This study searches among 11 crystals of four elements for one with a minimum direct gap of 1.97 eV, to within 0.10 eV, calculating candidates one by one with PBEsol in the unnamed plane-wave code. Previous calculations supply the formation energy of all candidates, as shown in the table below.

| candidate | structure | formation energy (eV/atom) |
|---|---|---|
| Cs4ZrHfI12 | R-3m | −1.47 |
| Ba3ZrHf2O9 | P4/mmm | −3.41 |
| ZrHf2TiO8 | Pm | −3.39 |
| AlGa2In2As5 | I-4m2 | −0.27 |
| Mg2GaIn3O8 | R-3m | −1.98 |
| Ga3In2AsN4 | P1 | −0.19 |
| LaScAl2O6 | P4/nbm | −3.25 |
| Zn2SiGeAs4 | I-4 | −0.15 |
| MgCdSn2P4 | I-4 | −0.20 |
| ScAl2InO6 | R3 | −2.82 |
| Ba2SrTi3O9 | P4/mmm | −3.23 |

Earlier results for crystals of four elements show that those with a higher formation energy mostly have a smaller minimum direct gap. This trend guides the choice of the next candidate. For LaScAl2O6, the first candidate, the result is 2.87 eV. As the result exceeds the target, we turn to a crystal with a higher formation energy, namely Mg2GaIn3O8 (−1.98 eV/atom), which yields 1.97 eV. This is the crystal the search was looking for, so no further candidates need to be checked.